Here I look among 14 crystals of two elements for one with a volume per atom of 17.193 Å³ within 0.600 Å³, calculating each candidate in turn with GFN1-xTB in tblite.

For every candidate the mean atomic mass is known beforehand:

| candidate | structure | mean atomic mass (u) |
|---|---|---|
| Si5Ge3 | R3m | 44.8 |
| SiGe7 | R3 | 67.1 |
| Ti4C3 | Cmmm | 32.5 |
| TiN | rock salt | 30.9 |
| ZrS2 | Fd-3m | 51.8 |
| Ge15C | Amm2 | 68.8 |
| GaAs | R-3m | 72.3 |
| Bi2Se | I4_1/amd | 165.6 |
| Nb5Se4 | I4/m | 86.7 |
| Si2Sn | antifluorite | 58.3 |
| Si5Sn3 | R3m | 62.1 |
| Si5Sn | P2/m | 43.2 |
| AlP | rock salt | 29.0 |
| SiGe11 | P3m1 | 68.9 |

I choose using a trend from earlier results for crystals of two elements: where the mean atomic mass is higher, the volume per atom is mostly larger as well.

1. The first candidate is Nb5Se4. Its volume per atom is 18.032 Å³.
2. The value is too high, so the next candidate is GaAs, with a lower mean atomic mass of 72.3 u. It yields 25.447 Å³.
3. The value for GaAs moved the wrong way. The mean atomic mass is clearly not the only thing that counts, and I continue. To bring the value down I need a lower mean atomic mass, so I calculate AlP (29.0 u) and find 17.364 Å³.

This crystal is the answer, and I need no further candidates.